The aim is to find, among 11 crystals that contain tin, one with a maximum zone-centre phonon frequency without LO shift of 352.3 cm⁻¹ within 30.0 cm⁻¹. Candidates are calculated one by one using PBEsol in GPAW.

Values of bulk modulus from earlier calculations are available for all candidates:

```
candidate     structure  bulk modulus (GPa)
Ge2SnTe3           P3m1               42.12
Ge2SnS3            P3m1               51.84
AlSnBrN2          I-4m2              119.96
SiSn           wurtzite               62.36
SiSn        zinc blende               62.13
Si4GeSn           I-4m2               77.88
Sn3SeS2           P-3m1               58.64
CaSn3        Cu3Au type               51.20
Hf2GeSnO8          Cmm2              218.86
Si3SnC4            Amm2              194.27
GeSn2Te2Se         P3m1               44.54
```

The search draws on a trend seen in earlier results for crystals that contain tin, where a higher bulk modulus mostly comes with a higher maximum zone-centre phonon frequency without LO shift.

We begin with GeSn2Te2Se, which gives 156.6 cm⁻¹. The last result is short of the target, so the search moves to Si4GeSn, which has a higher bulk modulus (77.88 GPa). It returns 462.0 cm⁻¹. Linear estimate for the bulk modulus at the target: about 65.90 GPa. Nearest remaining candidate: SiSn (wurtzite), at 62.36 GPa, giving 345.0 cm⁻¹. This is the crystal the search was looking for, so it ends here.